**Searching over share of P replaced by As for a target lattice parameter a in GaAlP2 (P-4m2)**

The aim here is to find the share of P replaced by As that gives GaAlP2 (P-4m2) a lattice parameter a of 3.899 Å, within 0.008 Å. I ran the calculations with SevenNet-0 in SevenNet 0.13.0. The settings are limited to 0, 25, 50, 75 and 100 %, so any run has to use one of them.

At 75 %, the first run gave 4.016 Å.

The value is too high, and one run alone does not show the direction. A second run at 50 % gave 3.976 Å.

The last two runs put the target at about 2 % on a straight line. At 0 %, the nearest available setting, I got 3.894 Å.

Since this lies within the tolerance, no further runs were needed. The search took three runs in total.